Here the search runs over 13 crystals of three elements: the aim is a mean nearest-neighbour distance of 2.586 Å, within 0.040 Å, and each candidate is calculated on its own with PBE in Quantum ESPRESSO.

Each candidate comes with a known mean atomic mass, listed here:

```
candidate     structure  mean atomic mass (u)
CaPdCl6             R-3                  44.9
Hg2Pt2O7          Fd-3m                  82.1
RbClO3              R3m                  33.8
Li6I3N             I4/m                  43.6
Ti4SeC            I-4m2                  47.1
LaInPt            P-62m                 149.6
MnCu6O8            R-3m                  37.6
Ti5C2N3            C2/m                  30.5
SrZrN2             R-3m                  51.7
AlB5N6               R3                  13.8
Fe2Ni3Pt3         P-4m2                 109.1
HfSiO4             C2/m                  45.1
YNiBi      half-Heusler                 118.9
```

Looking at earlier results for crystals of three elements, a higher mean atomic mass generally comes with a larger mean nearest-neighbour distance. This trend, limited to crystals of three elements, shapes the search.

1. The first candidate is LaInPt, with a mean nearest-neighbour distance of 2.973 Å.
2. Since the value is above the target, a crystal with a lower mean atomic mass comes next. Fe2Ni3Pt3, whose mean atomic mass is 109.1 u, yields 2.609 Å.

With that result, the search has found its crystal, after two runs.